For ZnTe (zinc blende), the aim is a phonon-limited electron mobility at 300 K of 1518.7 cm²/(V s), within 5.0 cm²/(V s), and the biaxial strain in the (001) plane needed for it is sought through calculations with PBEsol in Quantum ESPRESSO. For the mobility, the bands were fitted to HSE06 in VASP, and the electron–phonon couplings come from a GGA in Quantum ESPRESSO. Runs could be performed at -3.6, -2.4, -1.2 and 0 % and at no other settings.

At 0 %, the first run yields 1419.3 cm²/(V s). With the first run placed at the extreme end of the range and its result too low, the search could only move in one direction. -2.4 % was therefore tried next, giving 1496.6 cm²/(V s). Drawing a straight line through the last two results puts the target near -3.1 %, so the next run is at -3.6 %, the closest setting available. It gives 1521.5 cm²/(V s). That result is within the tolerance, and no further runs were needed.